The biaxial strain in the (0001) plane at which the minimum direct gap of MoTeSe (P-6m2) reaches 0.98 eV, within 0.01 eV, was determined from rev-vdW-DF2 calculations performed with Quantum ESPRESSO. No runs are possible at settings other than 0, +0.75, +1.5 and +2.25 %.

At 0 %, a value of 1.06 eV was obtained. The first run sat at the edge of the available settings and exceeded the target. The search therefore moved inward to +0.75 %, where the result was 0.99 eV. This result agrees with the target within the tolerance, so that no further runs were required.